Adjusting the share of Zn replaced by Mg to obtain a chosen band gap for Zn4SeS3 (Pmm2)

At which share of Zn replaced by Mg does the band gap of Zn4SeS3 (Pmm2) come to 2.79 eV, within 0.05 eV? This is determined here by calculations with r2SCAN, carried out in GPAW. Only the settings 0, 25, 50 and 75 % were available for the runs.

Starting from 75 %, the first result is 3.29 eV. The opening run sat at one end of the available settings, and the value it produced was too high. The remaining candidates all lie on one side, so 50 % comes next. Its result is 2.80 eV. The value is close enough to the target, and the search ends after two runs.